The question here was which of the 13 crystals that contain silver reaches a mean nearest-neighbour distance of 2.08 Å to within 0.02 Å. I used PBE in VASP and calculated the candidates one after the other. Before calculating anything, I listed the known mean atomic mass of every candidate.

| candidate | structure | mean atomic mass (u) |
|---|---|---|
| MgAg2 | C2/c | 80 |
| MgNi2AgGe2 | Pmn2_1 | 66 |
| AgPdSi2 | Cmcm | 68 |
| NbAg2BiO6 | R-3 | 61 |
| Cs2ScAgCl6 | Fm-3m | 63 |
| AgAsS2 | R-3m | 62 |
| Cu2AgSn | Ama2 | 88 |
| Ag4Hg2BrCl5 | P3m1 | 91 |
| InAgTeS | C2 | 96 |
| LiAg2Sn | Heusler | 85 |
| Cs2InAgI6 | Fm-3m | 125 |
| Sr2Cd5Ag5 | P-6m2 | 106 |
| CoAgSn2 | Pmn2_1 | 101 |

I chose the next candidate based on earlier results for crystals that contain silver, where a higher mean atomic mass usually comes with a larger mean nearest-neighbour distance. The search started with Cs2ScAgCl6, whose mean nearest-neighbour distance turned out to be 2.79 Å. This was too high, so I chose a crystal with a lower mean atomic mass next: NbAg2BiO6, whose mean atomic mass is 61 u. It gave 2.09 Å. So the answer is NbAg2BiO6, with 2.09 Å. This took two runs.